Finding a crystal with a given elastic constant C33 among crystals of three elements

Goal: among 9 crystals of three elements, find one whose elastic constant C33 is 631.4 GPa within 20.0 GPa. Method: SevenNet-0 calculations in SevenNet 0.13.0, one candidate after another.

Earlier calculations give the volume per atom of each candidate, as listed below.

```
candidate  structure  volume per atom (Å³)
Ni3RuSi4          R3                 11.93
ScIrSi3         I4mm                 16.14
LiBiO2          R-3m                 13.69
SrScCu10      P6/mmm                 14.99
Cd2SbBr         P3m1                 36.19
TaVC2         P4/mmm                 10.24
TaSi4Ge5       I-4m2                 22.33
TaNbN2           P-6                 11.70
InAg2Au       P4/mmm                 18.93
```

To decide which candidate to try, we use what is known about crystals of three elements. Earlier results show that those with a larger volume per atom mostly have a lower elastic constant C33.

The first calculation is for TaVC2 and gives 783.6 GPa. The result is above the target. The next choice is a crystal with a larger volume per atom: SrScCu10, at 14.99 Å³. It gives 179.0 GPa. Linear estimate from the last two results: volume per atom about 11.44 Å³. The nearest remaining candidate, TaNbN2 at 11.70 Å³, gives 518.3 GPa. The search ends here without a match. From the results so far and the rule that guided the search, the wanted crystal should have a volume per atom between 10.24 Å³ and 11.70 Å³. None of the untried candidates falls in that range. The closest result was that of TaNbN2, at 518.3 GPa.